### Finding a crystal with a given maximum zone-centre phonon frequency without LO shift among crystals of three elements

Task: among 9 crystals of three elements, find one with a maximum zone-centre phonon frequency without LO shift of 190.50 cm⁻¹, within 20.00 cm⁻¹. Each candidate is calculated in turn with PET-OMat-S+D3(BJ) in UPET. We already have the volume per atom of each candidate from earlier calculations. They are listed below.

```
candidate        volume per atom (Å³)
ZnPbTe2 (P3m1)                 35.586
CsInS3 (P2_1/c)                31.845
BiSbTe3 (R3m)                  32.885
WGeO5 (I4mm)                   16.524
Ga5InP6 (Cm)                   21.038
Hf2SN2 (P-3m1)                 13.995
Hg5Te3Se2 (C2)                 32.807
NbBiI8 (C2/m)                  38.948
InBrO (Pmmn)                   21.668
```

The rule for crystals of three elements is simple. A larger volume per atom mostly comes with a lower maximum zone-centre phonon frequency without LO shift. So volume per atom guides the search. The first candidate is InBrO. Its maximum zone-centre phonon frequency without LO shift comes out as 603.75 cm⁻¹. Too high. Next is ZnPbTe2, whose volume per atom is larger (35.586 Å³). The result is 185.05 cm⁻¹. The result meets 190.50 cm⁻¹. This is the crystal we sought, found after two runs.